The task is to find, among 12 crystals that contain zinc, one with an elastic constant C11 of 96.1 GPa ± 7.0 GPa. Candidates are calculated one after another with r2SCAN in the unnamed code. Before the search starts, the volume per atom of the candidates is already available from earlier calculations. The values are collected here.

```
candidate    structure  volume per atom (Å³)
ZnGa2SiAs4       I-42m                  22.1
Sc2Zn4FeGe2     I4/mmm                  16.9
Zn3Sb2P4         P-43m                  23.6
Mg6Zn2BN        P4/mmm                  17.0
ZnHgS2          P6_3mc                  22.6
ZnWN2         P6_3/mmc                   9.8
ZnAlPSe            R3m                  21.5
ZnFeCo2        Heusler                  11.4
MgZn2Se3          P3m1                  23.9
ZnSiAs2          I-42d                  21.5
MgZn3O4           P3m1                  11.8
Mg2ZnCdO4       P4/mmm                  10.6
```

For crystals that contain zinc, earlier results suggest that the volume per atom and the elastic constant C11 mostly move in opposite directions. Candidates with a larger volume per atom are therefore expected to have a lower elastic constant C11.

1. ZnWN2 is calculated first, and its elastic constant C11 is 582.2 GPa.
2. Because the last result exceeds the target, MgZn2Se3 is taken next for its larger volume per atom of 23.9 Å³. Its result is 98.3 GPa.

This crystal is the one that was looked for, so the search ends here.